This page tracks a search: what pressure brings the density of W3MoS8 (P-6m2) to 7.8 g/cm³, to within 0.1 g/cm³? The calculations use PBE+D3(BJ) in VASP 6.6.1. We can run the calculations only at 0, 1.5, 3 and 6 GPa.

Starting at 0 GPa, we obtain 7.2 g/cm³. The current value is too low. Physics tells us that pressure raises the density. On that basis we pick 1.5 GPa next and get 7.4 g/cm³. The direction is right but the step falls short. A run at 3 GPa gives 7.5 g/cm³. The linear estimate from the last two runs points to about 7.5 GPa, so we run the nearest setting, 6 GPa, and get 7.8 g/cm³. This lies within the tolerance, so the search stops here after four runs.